At what strain along a shortest lattice vector under uniaxial stress would the minimum direct gap of WMoS4 (single layer) reach 1.67 eV, within 0.01 eV? Calculations with PBEsol in the unnamed code were used to find out. Only a fixed set of settings was available for the simulations: 0, +0.8, +1.6 and +3.2 %.

At +0.8 %, the starting point, the result was 1.78 eV.

That was too high, and a single run could not show which way to go, so a second run followed at +3.2 %. It gave 1.67 eV.

That was close enough to 1.67 eV, and the search ended after two runs.